## Which of the crystals of space group C2 that contain oxygen meets the volume per atom requirement

Which of 11 crystals of space group C2 that contain oxygen has a volume per atom of 14.737 Å³, within 0.300 Å³? To answer this, the volume per atom is calculated with PBEsol in VASP for one candidate after another.

Each candidate's mean atomic mass is already available and is shown in the table below.

| candidate | mean atomic mass (u) |
|---|---|
| Li3Cu5O4 | 33.5 |
| Li4YSbO6 | 27.9 |
| V2AuSbO7 | 48.4 |
| Mg2ZnCdO4 | 36.3 |
| RbK3Ta4O12 | 55.9 |
| AgAsO2 | 53.7 |
| Sc2Au2Se3O3 | 76.9 |
| SiC3O8 | 16.0 |
| Zr3Hf3O2 | 105.1 |
| ZrHf5O2 | 127.0 |
| Si2GePbO8 | 38.7 |

The selection is guided by a trend seen in earlier results for crystals of space group C2 that contain oxygen: a higher mean atomic mass mostly comes with a larger volume per atom. We start with Mg2ZnCdO4, which gives 10.415 Å³. This is too low, so the next candidate has a higher mean atomic mass: Zr3Hf3O2, whose mean atomic mass is 105.1 u. It gives 17.037 Å³. A straight line through the last two results puts the target at a mean atomic mass of about 81.2 u. Of the candidates left, Sc2Au2Se3O3 comes nearest, at 76.9 u, and it gives 17.594 Å³. For Sc2Au2Se3O3, the value moved away from the target rather than toward it. The mean atomic mass is therefore not all that counts, and the search goes on. Since the value is too high, the next choice is V2AuSbO7, with a lower mean atomic mass of 48.4 u. The result is 14.781 Å³. With this result, the search for a crystal near 14.737 Å³ is complete.